Using VASP with PBE, we search for the pressure at which the mean nearest-neighbour distance of In2CdSiO6 (P4/mmm) equals 2.03 Å, allowing 0.01 Å. Runs can be performed at 0, 4, 8 and 16 GPa, but not at any intermediate setting.

The first calculation, at 16 GPa, yields 1.98 Å. The result so far is too low. Since pressure usually brings the atoms closer together, we move to 4 GPa, which gives 2.01 Å.

Drawing a straight line through the latest two points puts the target near −4.0 GPa. At 0 GPa, the closest setting, the result is 2.03 Å. This is within the tolerance, so the search ends here after three runs.